**Finding a chosen minimum direct gap among crystals that contain selenium**

Using GPAW with revPBE, the minimum direct gap is calculated for one of 8 crystals that contain selenium after another, until one comes within 0.04 eV of 0.41 eV. The crystal structures were relaxed with LDA before these calculations. The table below gives the known mean atomic mass for each candidate.

<table>
<tr><th>candidate</th><th>structure</th><th>mean atomic mass (u)</th></tr>
<tr><td>ZnCdSe2</td><td>R3m</td><td>83.93</td></tr>
<tr><td>ZnCd2SeS2</td><td>Cm</td><td>72.22</td></tr>
<tr><td>Bi5SbTe5Se4</td><td>Cm</td><td>141.37</td></tr>
<tr><td>Na2Ag2TeSe</td><td>P4mm</td><td>78.05</td></tr>
<tr><td>Mg3Cd4HgSe8</td><td>Pm</td><td>84.68</td></tr>
<tr><td>Na2Li2TeSe</td><td>P4mm</td><td>44.41</td></tr>
<tr><td>Sc5SbTe5Se4</td><td>Cm</td><td>86.69</td></tr>
<tr><td>Na2Cu2TeSe</td><td>P4mm</td><td>63.27</td></tr>
</table>

The choice here is guided by earlier results for crystals that contain selenium, where a higher mean atomic mass has mostly come with a smaller minimum direct gap.

Starting with Mg3Cd4HgSe8, the calculation gives 1.08 eV. Since the result is above the target, a crystal with a higher mean atomic mass comes next. Sc5SbTe5Se4, at 86.69 u, gives 0.40 eV. The result falls within the tolerance, so this crystal is the answer and no more candidates need checking.